# Matching the density to a target across crystals of space group P4/mmm

Among 11 crystals of space group P4/mmm, which reaches a density of 7.188 g/cm³ to within 0.200 g/cm³? Quantum ESPRESSO calculations with PBE, one candidate at a time, will tell.

The table gives the known mean atomic mass of every candidate.

```
candidate  mean atomic mass (u)
Mg2SnPCl3                 43.52
NaGaO2                    31.18
Tl5ICl4                  129.06
KNaCl2                    33.25
Hf2SN                    100.76
La2ZnPd                  112.41
CaPbF4                    53.88
KCuF2                     35.16
CaCuSe2                   65.39
La2LuScO6                 59.37
SrHf2PbO6                 74.78
```

Guide for the choice: in earlier results for crystals of space group P4/mmm, the density was mostly higher where the mean atomic mass was higher. First run: CaCuSe2, giving 4.643 g/cm³. Since that is too low, La2ZnPd, with a higher mean atomic mass of 112.41 u, is next. Result: 7.227 g/cm³. That is the crystal sought. Search complete after two runs.